# Which of the crystals of space group P31m has the wanted Young's modulus

Using MACE with MACE-MPA-0+D3(BJ), we calculate the Young's modulus of 13 crystals of space group P31m one at a time, until one reaches 214.74 GPa within 9.00 GPa. The table below summarizes the volume per atom of each candidate, taken from earlier calculations.

| candidate | volume per atom (Å³) |
|---|---|
| B6As5N | 12.483 |
| Al4TeSe2S | 25.314 |
| Ga3In9Te2Se9S | 29.232 |
| Al3GaIn2N6 | 12.216 |
| Al2InSi3C3N3 | 11.007 |
| Al3Ga3SbAs3P2 | 22.767 |
| Al5GaN6 | 10.601 |
| MgZn5O6 | 12.095 |
| Al2GaIn9Se12 | 28.861 |
| Ga3In9TeSe9S2 | 28.592 |
| Ga6As5N | 20.531 |
| Ga9In3TeSe2S9 | 24.460 |
| Al3Ga3Sb2As3P | 24.070 |

For crystals of space group P31m, earlier results suggest a simple trend: the volume per atom and the Young's modulus tend to move in opposite directions, so a larger volume per atom mostly means a lower Young's modulus. We let this trend guide the search.

We start the search with Ga3In9Te2Se9S and obtain 35.87 GPa. The result is below the target. We therefore choose a candidate with a smaller volume per atom, namely B6As5N at 12.483 Å³, and obtain 211.54 GPa. This crystal is the one we were looking for, so the search ends here.